For Co2Ir (CdI2 type), which pressure gives a maximum atomic spin moment of 1.61 μB, within 0.01 μB? Each run is a PBEsol calculation in GPAW. The calculations can be done at 0, 5, 10 and 20 GPa and at no other setting.

Start at 0 GPa. Result: 1.65 μB.

The first run used a setting at one end of the range. Its result was too high. Only settings on one side remain. The next run uses 10 GPa and gives 1.57 μB.

A straight line through the last two runs reaches the target at about 5.0 GPa. The nearest available setting is 5 GPa. It gives 1.61 μB.

This lies within the tolerance. The search ends.